At which strain along [001] under uniaxial stress does the uniaxial stress of MgSc4ZnO8 (F-43m) come to 4.1 GPa, within 0.4 GPa? Calculations with PBEsol in VASP answer this. Only the settings -2.4, -1.2, +1.2 and +2.4 % can be run.

Run 1 at +1.2 %: 1.9 GPa.

Value so far: too low. Known behaviour: more stretching needs more tensile stress. Next setting: +2.4 %, result 3.9 GPa. This satisfies the tolerance, so no further runs are needed. Total: two runs.